Worked example: searching crystals of space group P4mm for a target minimum direct gap

Let us find, among 10 crystals of space group P4mm, one whose minimum direct gap is 2.3 eV within 0.1 eV. We calculate the candidates one by one with revPBE in GPAW. All crystal structures were first relaxed with PBEsol, and the calculations were then done on those structures. To guide the choice, we use the mean atomic mass, which is known for all candidates:

```
candidate  mean atomic mass (u)
Ca2TaGaN4                 48.36
Ba2ZrTiO6                 50.97
ZrTiPb2O6                 64.95
PbZrO3                    69.28
Ca2TiSnO6                 34.27
TiSnPb2O6                 67.70
Ba2TaGaN4                 72.67
TaGaPb2N4                 90.14
Sr2TaGaN4                 60.24
SrCaTi2O6                 31.94
```

Among crystals of space group P4mm, a higher mean atomic mass has mostly gone with a smaller minimum direct gap in earlier results, which tells us where to look. As a first try we take Ba2TaGaN4. The calculated minimum direct gap is 0.8 eV. Being below the target, the result points to a lower mean atomic mass. For Ca2TiSnO6 (mean atomic mass 34.27 u), the calculation gave 2.7 eV. A linear estimate from the last two results suggests a mean atomic mass of roughly 42.35 u. We take Ca2TaGaN4, whose mean atomic mass of 48.36 u is nearest, and get 1.3 eV. The search ends without finding a suitable crystal. By our rule and the values computed so far, the mean atomic mass should lie between 34.27 u and 48.36 u, yet none of the remaining candidates falls there. The closest result was for Ca2TiSnO6, which gave 2.7 eV.